You want to know which of 11 films that contain titanium comes to a density of states near the Fermi level of 1.014 states/eV per atom, give or take 0.040 states/eV per atom. I work through them one at a time with LDA in the unnamed code.

From earlier calculations, the candidates have the following values of mean nearest-neighbour distance.

| candidate | crystal structure | film | mean nearest-neighbour distance (Å) |
|---|---|---|---|
| TiTaNbC3(11-20) | P3m1 | 9.3 Å | 2.11 |
| TiS(10-10) | NiAs type | 8.3 Å | 2.36 |
| TiW(100) | Cmmm | 7.8 Å | 2.59 |
| TiFe2(10-10) | P6_3/mmc | 11.9 Å | 2.38 |
| ZrTi2Ta3Si6(100) | – | 10 Å, Zr at the surface | 2.55 |
| Ti2O3(0001) | R-3c | 11.5 Å | 1.92 |
| TiVO4(100) | Cmmm | 9.6 Å | 1.83 |
| Ti4Nb(10-10) | – | 13 Å, Nb at the surface | 2.66 |
| Ti2CoCu(010) | P2_1/m | 7.5 Å | 2.33 |
| TiWC2(11-20) | R-3m | 9.1 Å | 2.08 |
| TiTaSi2(100) | Cmmm | 10.5 Å | 2.54 |

Earlier results for films that contain titanium show that those with a larger mean nearest-neighbour distance mostly have a higher density of states near the Fermi level, and I use that to guide the choice.

For TiW(100), the first candidate, the density of states near the Fermi level comes out at 1.214 states/eV per atom.

Too high, so I move to a smaller mean nearest-neighbour distance. TiFe2(10-10) has 2.38 Å and comes out at 1.294 states/eV per atom.

TiFe2(10-10) goes the wrong way, contrary to the rule of thumb. The mean nearest-neighbour distance alone does not decide the result. Since the result lies above the target, I pick TiTaNbC3(11-20), whose mean nearest-neighbour distance is smaller at 2.11 Å. It gives 0.369 states/eV per atom.

A linear estimate places the target at a mean nearest-neighbour distance near 2.30 Å. Among the remaining crystals, Ti2CoCu(010) with 2.33 Å is closest. It gives 1.036 states/eV per atom.

It falls within the tolerance, so this crystal is the one, found after four runs.